ZnS (P4_2/mnm): control of the ionisation energy by variation of the thickness of a film with (001) faces

The aim is to identify the thickness of a film with (001) faces for which the ionisation energy of ZnS (P4_2/mnm) equals 6.18 eV to within 0.02 eV. This is addressed by calculations with GPAW 26.7.0 at the PBE level. Structural relaxation was carried out with r2SCAN before the calculations reported here. Runs can be carried out at 3.8, 7.6, 11.4 and 15.2 Å and at no other settings.

At 11.4 Å, a value of 6.07 eV is obtained. With the value too low and the direction of change not yet known, a second setting, 7.6 Å, is tried. This gives 6.19 eV. The target value, 6.18 eV, is thus reached within the tolerance, and the search was stopped.